This memo records a search among 13 films that contain tellurium for a minimum direct gap of 1.191 eV within 0.070 eV, calculating one candidate at a time with PBEsol in Quantum ESPRESSO. Candidate mean nearest-neighbour distances from earlier calculations are tabulated below.

| candidate | crystal structure | film | mean nearest-neighbour distance (Å) |
|---|---|---|---|
| ZnTe(10-10) | wurtzite | 14.8 Å | 2.595 |
| CdTe(10-10) | wurtzite | 15.8 Å | 2.782 |
| Sc2GeTe3Se(100) | Imm2 | 5.7 Å | 2.665 |
| BaLiTeF(100) | P4/nmm | 8.9 Å | 2.607 |
| ZnCd2Te3(110) | Cmc2_1 | 4.4 Å | 2.631 |
| GeTe(11-20) | R3m | 8.3 Å | 2.773 |
| SnPb2Te2Se(11-20) | P-3m1 | 8.9 Å | 2.905 |
| HgCdTe2(100) | Pmn2_1 | 9.2 Å | 2.769 |
| Hg2TeSe(110) | – | 9 Å, Te at the surface | 2.634 |
| Zn4CdTe5(11-20) | R3m | 4.3 Å | 2.583 |
| Ge2Sb2Te5(010) | Cm | 6.0 Å | 2.736 |
| Pb6Te5Se(10-10) | P-3m1 | 3.9 Å | 2.931 |
| Hg5Te4Se(010) | Cm | 9.1 Å | 2.706 |

Among films that contain tellurium, mean nearest-neighbour distance and minimum direct gap mostly move in opposite directions in earlier results: a larger mean nearest-neighbour distance goes with a smaller minimum direct gap. The search uses this.

The search starts with ZnTe(10-10), which gives 1.596 eV.

The result is above the target, so the next candidate has a larger mean nearest-neighbour distance: Sc2GeTe3Se(100), at 2.665 Å. It gives 1.192 eV.

This crystal is the one sought. The search is complete.